**Setting the mean nearest-neighbour distance of Ga2In6Te7S (Amm2) through the pressure**

The aim here is to find the pressure that gives Ga2In6Te7S (Amm2) a mean nearest-neighbour distance of 2.8506 Å within 0.0020 Å. All calculations were done with PET-OMat-S in UPET. Only 0, 1, 2 and 3 GPa can be used as settings.

I started at 0 GPa, which gives 2.8739 Å.

The value so far is too high. Since pressure usually brings the atoms closer together, I moved to 2 GPa, which gave 2.8496 Å.

The value is within the tolerance, so the search was complete after two runs.

By interpolation between the runs, the value of exactly 2.8506 Å corresponds to roughly 1.92 GPa.